For GeAs2Te2S2 (Cm), find the pressure at which the volume per atom comes to 22.938 Å³ within 0.200 Å³. Each run is a calculation with PBEsol in VASP. At settings other than 0, 2, 4 and 6 GPa, no runs are possible.

The first run, at 0 GPa, gives 25.526 Å³. Next step: 2 GPa, chosen because the value is too high and pressure lowers the volume per atom. This run gives 23.900 Å³. Drawing a straight line through the last two results puts the target at about 3.2 GPa, so 4 GPa is run next and gives 22.839 Å³. With 22.839 Å³ at 4 GPa, the target of 22.938 Å³ is met after three runs.